# Matching a set ionisation energy within a group of films that contain tin

We search 15 films that contain tin for an ionisation energy of 4.93 eV, within 0.08 eV. Each candidate needs its own calculation. These use PBEsol in GPAW 26.7.0. We start from known values. The table shows the band gap of each candidate, taken from earlier calculations.

```
candidate	crystal structure	film	band gap (eV)
Ge2SnTe2Se(11-20)	P3m1	6.3 Å	0.337
GeSn(11-20)	wurtzite	6.5 Å, H-capped	1.694
CdSnBiSb(11-20)	R3m	4.7 Å	0.562
Mg2SnO4(010)	Pbam	4.9 Å	2.969
Si3GeSn2(100)	Imm2	6.1 Å, H-capped	1.025
SrCaSn(010)	Pnma	10.3 Å	0.247
SnSiO4(100)	I-4	5.3 Å	2.511
SnPbSe2(11-20)	R-3m	8.5 Å	0.769
SrSnS3(010)	Pnma	5.8 Å	1.604
SnC(10-10)	wurtzite	15.4 Å, H-capped	1.488
Si3Sn(11-20)	P3m1	6.0 Å, H-capped	1.996
Ge3Sn(11-20)	R3m	4.2 Å, H-capped	1.615
PbSnS2(110)	P4/mmm	11.7 Å	0.932
Si5Sn(11-20)	P3m1	7.9 Å, H-capped	1.089
Sr2TiSnO6(100)	I4/m	8.4 Å	2.521
```

For films that contain tin, earlier results link two properties. A larger band gap mostly comes with a higher ionisation energy. We pick candidates with this in mind.

The first calculation is for PbSnS2(110). It gives 4.25 eV.

We are below the target. Next is SnC(10-10), with a larger band gap of 1.488 eV. Its result is 4.41 eV.

The result is below the target. The next candidate should have a larger band gap. We take Si3Sn(11-20), whose band gap is 1.996 eV. It gives 5.11 eV.

Draw a straight line through the last two points. It meets the target at a band gap of about 1.865 eV. We take GeSn(11-20), with 1.694 eV, which gives 4.96 eV.

The result is close enough to the target. This crystal is the answer.